## The biaxial strain in the (0001) plane at which LuYO3 (P3m1) reaches a target band gap

This section searches for the biaxial strain in the (0001) plane that brings the band gap of LuYO3 (P3m1) to 4.181 eV, within 0.007 eV. All runs use PBE in VASP 6.6.1. Our runs are limited to the settings 0, +1.2, +2.4 and +3.6 %.

We start at 0 % and obtain 4.262 eV.
I start at one end of the range, and the result is too high. This leaves settings on one side only. With +2.4 %, the value becomes 4.176 eV.
This meets the target of 4.181 eV within the tolerance, and the search finishes after two runs.
An interpolation between the runs gives about +2.26 % as the setting for exactly 4.181 eV.